# Which of the arsenic-doped crystals that contain sulfur has the wanted maximum gap near the Fermi level

Question: which of 13 arsenic-doped crystals that contain sulfur has a maximum gap near the Fermi level of 0.79 eV, within 0.06 eV? We calculate the maximum gap near the Fermi level with PBE in the unnamed plane-wave code, one candidate at a time.

Here is the change in volume per atom of each candidate, known from earlier calculations:

| candidate | crystal structure | defect | change in volume (%) |
|---|---|---|---|
| Pb4TeSeS2 | R3m | As-doped, cell of 32 atoms | −0.8 |
| ZnCdSeS | Pmm2 | As-doped, cell of 32 atoms | 0.8 |
| SnPbTeS | R3m | As-doped, cell of 28 atoms | −1.7 |
| ZnS | wurtzite | As-doped, cell of 36 atoms | 0.8 |
| Zn3Cd8HgSe10S2 | P1 | As-doped, cell of 24 atoms | −0.2 |
| AlCuSeS | Cm | As-doped, −2.25% biaxial strain in the (11-20) plane, cell of 36 atoms | −0.2 |
| Sc4Se2SO3 | C2 | As-doped, cell of 40 atoms | 0.0 |
| Sb4Te4SeS | P1 | As-doped, cell of 30 atoms | −3.4 |
| Pb3TeS2 | P-3m1 | As-doped, cell of 24 atoms | −2.4 |
| InTlP2S7 | C2 | As-doped, cell of 33 atoms | 1.2 |
| Mg2Zn3SnSe3S3 | P31m | As-doped, cell of 36 atoms | −0.6 |
| MgS | rock salt | As-doped, cell of 54 atoms | 0.8 |
| Zn3Cd3Se2S4 | P3m1 | As-doped, cell of 36 atoms | 0.7 |

Among arsenic-doped crystals that contain sulfur, a larger change in volume per atom has mostly gone with a larger maximum gap near the Fermi level in earlier results, so the search uses that.

We start with As-doped Zn3Cd8HgSe10S2, which gives 0.42 eV.

The value falls short. A larger change in volume per atom should help, so As-doped ZnCdSeS, at 0.8 %. It gives 0.78 eV.

That settles it. This crystal is the one looked for.